Calculations with PET-OMat-S in UPET 0.3.1 tell us at which share of Cs replaced by K the lattice parameter c of Cs2LiLaCl6 (Fm-3m) equals 10.749 Å within 0.010 Å. The available runs use 0, 25, 50, 75 and 100 %, and nothing lies in between.

The first run, at 75 %, gives 10.689 Å. This is too low, and a single run does not show which way to go. A second run at 50 % gives 10.750 Å. The result falls within the tolerance, which completes the search. If we interpolate between the runs, we expect exactly 10.749 Å at about 50.4 %.